Among 11 crystals that contain vanadium, a crystal is sought whose exciton binding energy equals 0.78 eV to within 0.02 eV. Candidates are calculated one after the other with HSE06+BSE in VASP 6.6.1. The calculations were performed on structures relaxed beforehand with r2SCAN.

The table below gives, for each candidate, the refractive index at 589 nm with excitons from earlier calculations.

```
candidate,structure,"refractive index at 589 nm, with excitons"
ScVO4,Cmcm,2.193
YVO4,I4_1/amd,2.071
VAlO4,Cmcm,2.107
YVO4,I4_1/a,2.213
VGaO4,Cmcm,2.148
ScVO4,I4_1/amd,2.256
VInO4,Cmcm,2.097
YScV2O8,I-4,2.333
VGa3O7,R3m,2.051
BiVO4,I4_1/amd,2.468
ScVO4,I4_1/a,2.427
```

Earlier results for crystals that contain vanadium show that those with a higher refractive index at 589 nm with excitons mostly have a smaller exciton binding energy. This guides the choice of candidates. Starting with VAlO4, the calculation gives an exciton binding energy of 1.28 eV. This is too high, so a crystal with a higher refractive index at 589 nm with excitons is taken next: ScVO4 (I4_1/amd), whose refractive index at 589 nm with excitons is 2.256. It gives 0.77 eV. This candidate meets the target of 0.78 eV: ScVO4 (I4_1/amd) gives 0.77 eV. The search required two runs.